This search covers 13 crystals of space group P-6m2 and looks for a transverse speed of sound of 1.077 km/s within 0.070 km/s, using SevenNet-0 as implemented in SevenNet 0.13.0 for one candidate after another. For every candidate we already know the mean atomic mass. It is listed below.

```
candidate	mean atomic mass (u)
NaAuHg	140.18
AlGaIn2S6	51.87
LiNi6P4	43.91
Y2ScAlO6	34.57
La2ScFeO6	47.46
TiNb2CN2	45.62
Co3Ni5Ru2	67.24
CoNi2Pd	70.68
TaNbCo4	84.93
TiW2CN2	75.93
ZrWC2	74.77
TiNbAlC	44.94
Co4NiGe	61.18
```

Among crystals of space group P-6m2, a higher mean atomic mass mostly goes with a lower transverse speed of sound, according to earlier results. This tells us where to look first.

The first candidate is TaNbCo4. Its transverse speed of sound comes out as 2.148 km/s. That is too high, so next we take a crystal with a higher mean atomic mass: NaAuHg, whose mean atomic mass is 140.18 u. It gives 1.083 km/s. That is within the tolerance, so this is the crystal we were looking for.